There are 9 candidates, all crystals of space group P4/mmm. The goal is a net spin moment per atom of 1.618 μB, with a tolerance of 0.070 μB. Calculations use vdW-DF-cx in SIESTA, one crystal at a time. All crystal structures come from an earlier relaxation with PBEsol. The table lists the density of states near the Fermi level for each candidate. The values come from earlier calculations.

| candidate | DOS within 0.2 eV of the Fermi level (states/eV per atom) |
|---|---|
| Fe6AuPt | 1.00 |
| BaTi3O6 | 0.40 |
| CaTi3O6 | 0.38 |
| Fe6PdPt | 1.12 |
| Fe6AgPt | 1.04 |
| SrTi3O6 | 0.42 |
| Fe6CuPt | 1.18 |
| Co3Pd | 1.15 |
| FeCo2Ni | 0.97 |

Earlier results cover crystals of space group P4/mmm. In these, the net spin moment per atom is mostly larger where the density of states near the Fermi level is higher. The search uses this as a guide. The first candidate is SrTi3O6. Its net spin moment per atom comes out at 0.187 μB. The result is too low. Next is FeCo2Ni, with a higher density of states near the Fermi level (0.97 states/eV per atom). It gives 1.586 μB. This crystal fits the requirement. No further candidates are needed.